Which of 14 crystals of space group P2/m has a formation energy of −1.430 eV/atom, within 0.090 eV/atom? We answer this by calculating candidates one by one with PBE+D3 in CP2K.

For each candidate the volume per atom is already known from earlier calculations. These values are collected below.

| candidate | volume per atom (Å³) |
|---|---|
| MgAl5 | 16.839 |
| NaGaH4O4 | 9.163 |
| GeSn3Se8 | 26.014 |
| CaMgCd2Cl8 | 25.227 |
| Al5Cd | 17.186 |
| Si2GeSnO8 | 9.479 |
| Ca4SnPbO8 | 13.803 |
| LiGaSeS | 17.788 |
| Al5Hg | 17.377 |
| GaAgH4O4 | 9.416 |
| LiGaH4O4 | 7.829 |
| GeSn3Te8 | 30.368 |
| Si3GeO8 | 8.386 |
| GeSn3S8 | 22.473 |

In earlier results for crystals of space group P2/m, the volume per atom and the formation energy mostly rise together, those with a larger volume per atom having a higher formation energy. We follow this trend in choosing. For MgAl5, the first candidate, the result is −0.007 eV/atom. The value lies above the target, so the next candidate should have a smaller volume per atom. We choose LiGaH4O4 (7.829 Å³) and obtain −1.388 eV/atom. This is the crystal we wanted, and the search ended after two runs.